Selecting one of the crystals of two elements by its effective electron mass

Among 11 crystals of two elements, I looked for one with an effective electron mass of 0.271 mₑ within 0.020 mₑ, calculating the effective electron mass with HSE06 in VASP for one candidate at a time. Table 1 lists the band gap of each candidate, taken from earlier calculations.

```
candidate,band gap (eV)
BaO (NiAs type),3.8
SnSe2 (I-42d),2.4
CdTe (wurtzite),1.6
WO3 (P6/mmm),1.7
ZnO (rock salt),2.7
GaN (wurtzite),3.2
BeO (P4_2/mnm),9.2
GeO2 (P3_121),5.5
Au2Se (Pn-3m),2.7
In2S3 (R-3c),1.5
ZnS (R3m),3.3
```

The choice of candidates was guided by earlier results for crystals of two elements, in which a larger band gap was mostly accompanied by a larger effective electron mass.

I started the search with SnSe2, whose effective electron mass came out as 0.292 mₑ.

The value exceeds the target. I therefore chose a candidate with a smaller band gap, namely WO3 (1.7 eV), and obtained 0.279 mₑ.

With this result inside the tolerance, I identified this crystal as the one sought.